We search for the biaxial strain in the (0001) plane that brings the maximum zone-centre phonon frequency without LO shift of Al4Se3S (P3m1) to 488 cm⁻¹ within 2 cm⁻¹, using PBE+D3(BJ) in VASP 6.6.1. The setup permits calculations at -3, -1.5, 0, +1.5 and +3 % and at no other settings.

We start at 0 % and obtain 471 cm⁻¹. With the value too low and only one run done, we test +1.5 % to find the direction. It returns 463 cm⁻¹. The straight line through the two latest runs hits the target at about -3.2 %. We take -3 %, the nearest setting, and obtain 488 cm⁻¹. This is close enough to 488 cm⁻¹ to meet the tolerance, so no further runs follow.

The following table collects all runs from this study in the order they were carried out.

| strain (%) | max. phonon at Γ, no LO shift (cm⁻¹) |
|---|---|
| 0 | 471 |
| 1.5 | 463 |
| -3 | 488 |